# Selecting among crystals of space group R3 that contain nitrogen by effective hole mass

This section looks for one among 13 crystals of space group R3 that contain nitrogen with an effective hole mass of 0.61 mₑ, within 0.05 mₑ. Candidates are calculated one at a time with PBEsol in VASP. Below, the minimum direct gap of each candidate is given. All values stem from earlier calculations.

| candidate | minimum direct gap (eV) |
|---|---|
| ScIn5N6 | 0.60 |
| AlGa5N6 | 2.26 |
| Ga5InN6 | 1.36 |
| B6PN5 | 3.77 |
| Al5GaN6 | 3.69 |
| SiBPN4 | 4.53 |
| Ga2BN3 | 2.58 |
| Hf3Si3N8 | 2.72 |
| Hg2Ge2N3Cl3 | 0.38 |
| Ti3Si3N8 | 1.68 |
| AlIn2N3 | 0.62 |
| Ga5BN6 | 2.36 |
| AlGa2N3 | 2.57 |

Among crystals of space group R3 that contain nitrogen, the minimum direct gap and the effective hole mass mostly rise together. So a larger minimum direct gap points to a larger effective hole mass. This guides the next choice.

1. The first calculation is for B6PN5. Its effective hole mass is 1.21 mₑ.
2. The result is too high. The next candidate is AlGa5N6, with a smaller minimum direct gap of 2.26 eV. It gives 0.47 mₑ.
3. A straight line through the last two results puts the target at a minimum direct gap of about 2.55 eV. Of the candidates left, AlGa2N3 comes nearest, at 2.57 eV. It gives 0.52 mₑ.
4. On a straight line through the last two points, the target lies at a minimum direct gap of about 3.13 eV. Hf3Si3N8, with 2.72 eV, is nearest among those left. Its result is 1.52 mₑ.
5. The value is too high. So the search moves to a smaller minimum direct gap. The next candidate is Ga2BN3 (2.58 eV), which gives 0.62 mₑ.

This crystal fits. Five runs were made in all.